Among 10 crystals that contain nickel, we are looking for one whose density is 6.121 g/cm³, to within 0.200 g/cm³. Each candidate is calculated in turn with PBEsol in CP2K.

Here is the mean atomic mass of each candidate, known before the search begins.

```
candidate    structure  mean atomic mass (u)
NiPd            P4/mmm                    83
CoNiPdRuSi8        R3m                    46
Ni2PdIrSi4          Pm                    66
LiNi3Cu3Sn        Amm2                    62
Ni3PtGe4            Pm                    83
Ni2IrRuSi4          Pm                    65
CeNi2B2C        I4/mmm                    49
GaNi         CsCl type                    64
NiRu3             Immm                    90
Al4CoNi3          Pmmm                    43
```

Earlier results for crystals that contain nickel show that those with a higher mean atomic mass mostly have a higher density as well. We use this to guide the choice among the candidates. We begin with CeNi2B2C, which gives 7.359 g/cm³. That is too high, so next we take a crystal with a lower mean atomic mass: Al4CoNi3, whose mean atomic mass is 43 u. It gives 6.088 g/cm³. With that, this crystal meets the target of 6.121 g/cm³, and no further candidates need checking.